## Finding the biaxial strain in the (100) plane at which SiGeSn2O8 (Pmmm) reaches a target density

We determine at what biaxial strain in the (100) plane the density of SiGeSn2O8 (Pmmm) comes to 6.03 g/cm³ within a tolerance of 0.01 g/cm³. The calculations are carried out with MACE-MPA-0 in MACE 0.3.16. Runs are available at -1, 0, +1 and +2 % and at no other setting.

A first calculation at 0 % gives a value of 5.96 g/cm³.

As the current result is too low and stretching a crystal usually lowers its density, the search continues on the side this indicates, with -1 %. That run gives 6.04 g/cm³. With this value inside the tolerance, the search is complete after two runs.